The target is a formation energy of -2.747 eV/atom, within 0.100 eV/atom. There are 11 crystals that contain barium to choose from. Each is calculated in turn with PBE in CP2K.

Earlier calculations report the volume per atom for all candidates. The values are collected in the following table.

\begin{tabular}{lr}
\hline
candidate & volume per atom (Å³) \\
\hline
BaSrZr2O6 (Pmm2) & 15.0 \\
Ba2ScNbO6 (Pmm2) & 14.6 \\
BaRu2As2 (I4/mmm) & 22.1 \\
Ba2ZrSnO6 (P4/mmm) & 15.2 \\
Ba2TiVO6 (P4/mmm) & 12.9 \\
BaPbAsI (Pmm2) & 51.6 \\
BaFePbBiO6 (F-43m) & 14.7 \\
BaPtGe (P2\_13) & 27.2 \\
BaSrF4 (P4/mmm) & 19.0 \\
BaCa2Ti3O9 (Cmmm) & 12.2 \\
BaSiN2 (Cmce) & 15.8 \\
\hline
\end{tabular}

Among crystals that contain barium, a larger volume per atom mostly goes with a higher formation energy. This follows from earlier results and guides the search.

We start with BaSiN2, which gives -1.179 eV/atom.

This is too high, so the next candidate has a smaller volume per atom: Ba2TiVO6, with 12.9 Å³. It gives -2.865 eV/atom.

The value falls short of the target. Ba2ScNbO6, whose volume per atom is larger at 14.6 Å³, is calculated next. It gives -3.061 eV/atom.

This goes against the rule of thumb. Ba2ScNbO6 moved the result away from the target, so other factors besides the volume per atom matter. The search continues. Since the value is too low, we move to a larger volume per atom. The candidate is Ba2ZrSnO6 (15.2 Å³), which gives -2.687 eV/atom.

The value fits the target within the tolerance. The search ends after four runs.